The search covers 10 sheets that contain gallium for a band gap of 0.85 eV ± 0.07 eV. Each candidate is calculated separately with PBEsol in GPAW.

The mean nearest-neighbour distance of each candidate is known from earlier calculations and is listed below.

| candidate | mean nearest-neighbour distance (Å) |
|---|---|
| AlGa3TeSeS2 | 2.420 |
| AlGa2Sb3S9 | 2.506 |
| AlGa2Sb3Te9 | 2.842 |
| GaTlSe2 | 2.575 |
| GaSbTe2Se | 2.790 |
| Ga2BiSbTe3Se3 | 2.612 |
| GaIn3SeS3 | 2.464 |
| AlGa2Sb3Se9 | 2.636 |
| Ga6Te4SeS | 2.494 |
| Ga2InSe3 | 2.487 |

Among sheets that contain gallium, a larger mean nearest-neighbour distance has mostly gone with a smaller band gap in earlier results. The search uses this to choose candidates.

Starting with AlGa2Sb3Se9, the calculated band gap is 0.50 eV.

The result is below target. Next is Ga2BiSbTe3Se3, with a smaller mean nearest-neighbour distance of 2.612 Å, giving 0.73 eV.

To raise the value, GaTlSe2 (mean nearest-neighbour distance 2.575 Å, so smaller) is tried: 0.82 eV.

With this result inside the tolerance, this crystal is the answer. The search ends.